Search over shear strain between [100] and [001] for a set minimum direct gap of Sc6InN7 (Immm)

The question is which shear strain between [100] and [001] brings the minimum direct gap of Sc6InN7 (Immm) to 0.38 eV, within 0.01 eV. Calculations with LDA in CP2K 2026.2 answer it. The available settings are 0, +2.25, +4.5 and +6.75 %. No others can be run.

Run one is at +6.75 %. It gives 0.44 eV.

The first setting lay at the edge of the range. The resulting value was too high. The search could only continue in one direction. It continued with +4.5 %. The value there is 0.38 eV.

At +4.5 %, the result is 0.38 eV. This meets the target of 0.38 eV. The search took two runs.